Among 11 crystals that contain titanium, a crystal is sought whose formation energy equals -1.4400 eV/atom, within 0.0800 eV/atom. Each candidate is calculated in turn with PBEsol in Quantum ESPRESSO.

Earlier calculations give the mean nearest-neighbour distance of each candidate, as listed below.

| candidate | structure | mean nearest-neighbour distance (Å) |
|---|---|---|
| ZrTiO4 | I4_1/a | 1.8936 |
| Hf5TiMo2N4 | C2 | 2.0980 |
| KTiPI | R3m | 2.7606 |
| TiPtGe2 | Pmn2_1 | 2.5594 |
| TiTa2NbN4 | Pmm2 | 2.1900 |
| HfTiWMoO8 | Pm | 1.9751 |
| ZrTiCd2O6 | R3 | 2.0267 |
| Ti2N2O | Cc | 1.8769 |
| TiAlNiRu | P4mm | 2.5532 |
| ZrHf2TiWN5 | Imm2 | 2.1775 |
| TiTaAl2 | P4/mmm | 2.8063 |

Previous results show a trend within crystals that contain titanium: a larger mean nearest-neighbour distance mostly goes with a higher formation energy. The search uses this to choose. First in line is KTiPI. Its calculated formation energy is -0.8092 eV/atom. A smaller mean nearest-neighbour distance is needed after this high result, and TiPtGe2, at 2.5594 Å, is calculated next, giving -0.5460 eV/atom. The rule of thumb fails for TiPtGe2, whose result moved away from the target, indicating that the mean nearest-neighbour distance does not account for everything. More candidates follow. Because the last result is too high, TiTa2NbN4 is chosen next for its smaller mean nearest-neighbour distance, 2.1900 Å. It yields -1.4328 eV/atom. This crystal is therefore the one sought, and the search ends.